My goal was to find, among 12 crystals of space group R-3m, one whose elastic constant C33 comes to 70 GPa within 10 GPa. I ran WC calculations in SIESTA 5.4.2 for one candidate at a time.

For each candidate, the volume per atom is known from calculations done before:

| candidate | volume per atom (Å³) |
|---|---|
| Tl2BrCl | 33.595 |
| Sr2AsBr | 32.099 |
| LiYS2 | 19.782 |
| MgPbN2 | 12.774 |
| MgGeN2 | 9.746 |
| NiO | 8.829 |
| ZnSnS2 | 19.805 |
| ScInN2 | 11.999 |
| Ta2Al3Co | 14.503 |
| Na4HgAs2 | 27.866 |
| Na4HgSb2 | 33.040 |
| LuTeF | 22.622 |

Earlier results for crystals of space group R-3m show that those with a larger volume per atom mostly have a lower elastic constant C33, so I used that to guide my choice.

For MgPbN2, my first calculation, I got 260 GPa. That was too high. I tried Na4HgAs2 next, with a volume per atom of 27.866 Å³, which is larger, and found 62 GPa. So this is the crystal I was looking for, and I stopped after two runs.